**ZrHfAs2P2 (Pm): choice of strain along [100] under uniaxial stress for a target mean nearest-neighbour distance**

At what strain along [100] under uniaxial stress does the mean nearest-neighbour distance of ZrHfAs2P2 (Pm) reach 2.6533 Å, within 0.0008 Å? Calculations with PBE in VASP answer this. The settings that can be computed are -2.4, -1.2, 0, +1.2 and +2.4 %.

First run: 2.6484 Å at 0 %.

So far the result is too low. Since stretching a crystal usually moves its atoms apart, the search moves to +1.2 %. The value there is 2.6528 Å.

The search ends here, after two runs. The result is within the tolerance.